## Finding the strain along [0001] under uniaxial stress that gives SnP3 (R-3m) a target volume per atom

For SnP3 (R-3m), I searched for the strain along [0001] under uniaxial stress that brings the volume per atom to 21.65 Å³ ± 0.03 Å³. All runs used PET-OMat-S in UPET. In this setup, runs are possible only at 0, +1.5, +3 and +4.5 %.

Starting point: 0 %, result 21.47 Å³. The value so far is too low. Since stretching a crystal usually gives it more volume, I moved to +3 %, which gave 21.82 Å³. The linear estimate from the two latest runs is +1.5 %. Taking the nearest setting, +1.5 %, I obtained 21.63 Å³. The result lies within the tolerance of the target, so no further runs are needed.

I summarize the runs in the table that follows, keeping the order in which they were run.

```
strain (%)  volume per atom (Å³)
0                          21.47
3                          21.82
1.5                        21.63
```